The question is which of 9 films that contain antimony reaches a density of states near the Fermi level of 1.23 states/eV per atom, with a tolerance of 0.03 states/eV per atom. Candidates are calculated individually with r2SCAN in the unnamed code. The following values of the mean nearest-neighbour distance come from earlier calculations on the candidates.

```json
[
  {"candidate": "Cu3Sb(100)", "crystal structure": "Pmmn", "film": "6.4 Å", "mean nearest-neighbour distance (Å)": 2.55},
  {"candidate": "PaSb2(100)", "crystal structure": "P4/nmm", "film": "6.4 Å", "mean nearest-neighbour distance (Å)": 3.05},
  {"candidate": "Ti5AlSb2(101)", "crystal structure": "I4/mcm", "film": "9.2 Å", "mean nearest-neighbour distance (Å)": 2.72},
  {"candidate": "ThSb(001)", "crystal structure": "rock salt", "film": "9.4 Å", "mean nearest-neighbour distance (Å)": 3.10},
  {"candidate": "InPd2Sb(100)", "crystal structure": "–", "film": "8 Å, In at the surface", "mean nearest-neighbour distance (Å)": 2.69},
  {"candidate": "SrCu2Sb2(110)", "crystal structure": "P4/nmm", "film": "4.5 Å", "mean nearest-neighbour distance (Å)": 2.67},
  {"candidate": "Ti5Pb2Sb8(101)", "crystal structure": "–", "film": "11 Å, Pb at the surface", "mean nearest-neighbour distance (Å)": 2.79},
  {"candidate": "Ti10Ta5Bi3Sb2(110)", "crystal structure": "–", "film": "12 Å, Sb at the surface", "mean nearest-neighbour distance (Å)": 2.80},
  {"candidate": "In2SbP(11-20)", "crystal structure": "–", "film": "8 Å, P at the surface", "mean nearest-neighbour distance (Å)": 2.71}
]
```

In earlier results for films that contain antimony, the mean nearest-neighbour distance and the density of states near the Fermi level mostly rise together: a larger mean nearest-neighbour distance comes with a higher density of states near the Fermi level. This is used to select candidates.

The first calculation, for Ti5AlSb2(101), yields a density of states near the Fermi level of 1.07 states/eV per atom. To bring the value up, Ti10Ta5Bi3Sb2(110) is calculated next, with a larger mean nearest-neighbour distance of 2.80 Å. It yields 0.79 states/eV per atom. The rule of thumb fails for Ti10Ta5Bi3Sb2(110), whose result lies further from the target. The mean nearest-neighbour distance is thus not decisive on its own, and further candidates are calculated. Since the value is below the target, a crystal with a larger mean nearest-neighbour distance is chosen next. This is PaSb2(100) (3.05 Å), which gives 1.21 states/eV per atom. This is within the tolerance. The search ends after three runs with this crystal.